**Which of the crystals of space group P-62m has the wanted elastic constant C44?**

This search looks among 14 crystals of space group P-62m for an elastic constant C44 of 149.7 GPa within 4.0 GPa. Candidates are taken one by one, and each is calculated with PBEsol in the unnamed code. The following table collects the mean nearest-neighbour distance of the candidates, as obtained in earlier calculations.

```
candidate    mean nearest-neighbour distance (Å)
ThCs2F6                                   2.4735
Zr3Al3NiCu2                               2.5576
CaLiP                                     2.7355
ScTi5                                     2.8625
TaPdSi                                    2.4911
TiNbGe                                    2.5937
TiTaGe                                    2.5867
TiVGe                                     2.5341
TiNiGe                                    2.4484
TaMo2N3                                   2.1797
TiMoGe                                    2.5766
Ti3Ta3SiGe2                               2.5732
NbMoSi                                    2.5483
TaW2N3                                    2.1901
```

The choice is guided by earlier results for crystals of space group P-62m, in which a larger mean nearest-neighbour distance mostly goes with a lower elastic constant C44.

We start with TaPdSi, which gives 131.6 GPa. The value is too low. TiNiGe, whose mean nearest-neighbour distance is smaller at 2.4484 Å, comes next and gives 114.9 GPa. The result for TiNiGe moved away from the target, against the rule of thumb, so the mean nearest-neighbour distance is not the only factor. We continue the search. Because the last result is too low, the next choice is TaW2N3, a crystal with a smaller mean nearest-neighbour distance (2.1901 Å). It gives 150.9 GPa. That is within the tolerance, so the search ends with this crystal.